Runs with PBE in VASP are used to find the biaxial strain in the (11-20) plane at which MgCdSn2O6 (R3) has an in-plane stress of 1.408 GPa, to within 0.300 GPa. Calculations are available only at the following settings: -1.5, -0.75, +0.75 and +1.5 %.

A first calculation at +1.5 % gives 3.089 GPa.

It is known that more stretching needs more tensile stress. With the current value too high, the next run therefore uses −0.75 % and returns −1.679 GPa.

On a straight line through the two latest runs, the target falls at about +0.71 %. At +0.75 %, the nearest setting, the value is 1.598 GPa.

As this falls within the tolerance, the search is complete.